### Search over thickness of a film with (11-20) faces for the electron affinity of ZnTe (P6_422)

Goal: find the thickness of a film with (11-20) faces at which the electron affinity of ZnTe (P6_422) reaches 4.087 eV, within 0.030 eV. Calculations with HSE06 in the unnamed plane-wave code. The available settings are 5, 7.1, 9.2 and 11.4 Å, and no others can be run.

At 5 Å the result is 3.466 eV. Run one sat at the edge of the available settings and came out too low. With one side left to search, 7.1 Å is next. Result: 3.857 eV. Right direction, not far enough. Next run at 9.2 Å: 3.874 eV. Still short of the target. Further on, at 11.4 Å: 4.087 eV. That meets the target of 4.087 eV within tolerance. Search closed after four runs.